The task is to find, among 8 crystals that contain titanium, a crystal with a formation energy of -0.1695 eV/atom give or take 0.0400 eV/atom. We work through the candidates one by one, using r2SCAN+SOC in the unnamed code.

The table below gives the mean nearest-neighbour distance for each candidate, taken from earlier calculations.

| candidate | mean nearest-neighbour distance (Å) |
|---|---|
| TiTaC2 (P-6m2) | 2.1091 |
| ZrTi2C3 (Immm) | 2.1948 |
| TiAu7Pt (Imm2) | 2.7600 |
| Ti3C2N (P-3m1) | 2.1334 |
| Ti2VGe6 (C222) | 2.6242 |
| TiMoSi (Fmmm) | 2.5420 |
| HfTiN2 (R-3m) | 2.1860 |
| Ti2AlN (P6_3/mmc) | 2.2631 |

Earlier results for crystals that contain titanium show that those with a larger mean nearest-neighbour distance mostly have a higher formation energy as well. We use this to guide the choice among the candidates.

The first candidate is TiMoSi, and its formation energy comes out at -0.5757 eV/atom.

Too low. The next candidate should have a larger mean nearest-neighbour distance, so we pick TiAu7Pt, with 2.7600 Å, and get -0.1498 eV/atom.

With that, this crystal meets the target of -0.1695 eV/atom, and no further candidates need checking.